Crystals that contain tantalum: selection by formation energy

Which of 11 crystals that contain tantalum has a formation energy of -0.7389 eV/atom, within 0.0400 eV/atom? To answer this, the formation energy is computed with PBE, using VASP, for one candidate at a time.

Earlier calculations give the mean nearest-neighbour distance of each candidate, as listed in the following table.

```
candidate   structure  mean nearest-neighbour distance (Å)
Ta2Nb2VC5        Imm2                               2.1903
TaNb5N6         P-6m2                               2.2117
Ta3Mo4           C2/m                               2.7549
Hf3Ta2WN6         P-6                               2.1384
Hf2Ta5C7       I4/mmm                               2.2437
Ti2TaNbRu4     P4/mmm                               2.6774
Ta2NbAlCo8       C2/m                               2.4816
TaAs2          I4/mmm                               2.7832
TaSi2SbO8       I-4m2                               1.7395
Sr2LaTaAs4       C2/m                               2.8386
Ta2AlCu        P4/mmm                               2.7856
```

Earlier results for crystals that contain tantalum indicate that the mean nearest-neighbour distance and the formation energy mostly rise together. Candidates with a larger mean nearest-neighbour distance are therefore expected to have a higher formation energy.

1. The first candidate is TaSi2SbO8, whose formation energy comes out as -2.3415 eV/atom.
2. The value falls short of the target. The next choice is Ti2TaNbRu4, which has a larger mean nearest-neighbour distance of 2.6774 Å, and the calculation gives -0.5112 eV/atom.
3. From the last two results, a linear estimate puts the target at a mean nearest-neighbour distance of about 2.5607 Å. The best match among the remaining candidates is Ta2NbAlCo8, with 2.4816 Å. It gives -0.2801 eV/atom.
4. With Ta2NbAlCo8, the result moves away from the target rather than toward it. The mean nearest-neighbour distance is evidently not all that counts, and further candidates are needed. Because the last result is too high, the search moves to a crystal with a smaller mean nearest-neighbour distance, namely TaNb5N6 (2.2117 Å). The result is -1.1381 eV/atom.
5. Drawing a straight line through the two most recent results points to a mean nearest-neighbour distance near 2.3373 Å. Among the crystals left, Hf2Ta5C7, at 2.2437 Å, is nearest, and its result is -0.7593 eV/atom.

Since this result is within the tolerance of the target value, the search among the candidates is complete.